At what biaxial strain in the (001) plane is the density of Ba2ZrTiO6 (Pmm2) equal to 5.751 g/cm³, within 0.010 g/cm³? We answer with PBE runs in VASP. We may compute the crystal at 0, +1, +2 and +3 % and at no other setting.

Run 1, at 0 %, gives 5.888 g/cm³. Because stretching a crystal usually lowers its density, a result that is too high calls for +2 % next. It gives 5.744 g/cm³. Close enough to 5.751 g/cm³, within the tolerance. Done. An interpolation between the runs gives about +1.90 % for exactly 5.751 g/cm³.